Which share of P replaced by As gives SiP (single layer) the wanted lattice parameter b

For SiP (single layer), the share of P replaced by As is changed until the lattice parameter b comes to 20.46 Å, within 0.03 Å. Method: LDA. Program: CP2K 2026.2. Runs are available only at 0, 33.3, 50, 83.3 and 100 %.

Starting at 50 % gives 20.52 Å. Too high. A second run at 83.3 % shows which way to go. It gives 20.79 Å. That step went the wrong way. The next run is at 0 % instead. It gives 20.17 Å. The last two runs, joined by a straight line, point to about 39 %. The closest available setting is 33.3 %, which gives 20.37 Å. No available setting hits 20.46 Å. Between 33.3 % and 50 % the result crosses the target, but both ends fall outside the tolerance. Nearest: 50 %, 20.52 Å. Straight-line estimate: about 43 %.

The runs above are collected in the following table, oldest first.

```
share replaced (%)  b (Å)
50                  20.52
83.3                20.79
0                   20.17
33.3                20.37
```